**NiCu7Ag2Pt2 (Pmmm): adjusting pressure to reach a given density**

I ask at which pressure the density of NiCu7Ag2Pt2 (Pmmm) reaches 12.278 g/cm³, within 0.070 g/cm³, and answer it with EAM calculations in LAMMPS. The available settings are limited to 0, 4, 8, 12 and 16 GPa. No other settings can be run.

At 0 GPa the result is 11.858 g/cm³.
I next try 8 GPa, because the current value is too low and pressure raises the density. The run gives 12.602 g/cm³.
A linear estimate from the last two runs puts the target near 4.5 GPa. I run at 4 GPa, the closest available setting, and get 12.265 g/cm³.
With this value inside the tolerance, the search is complete after three runs.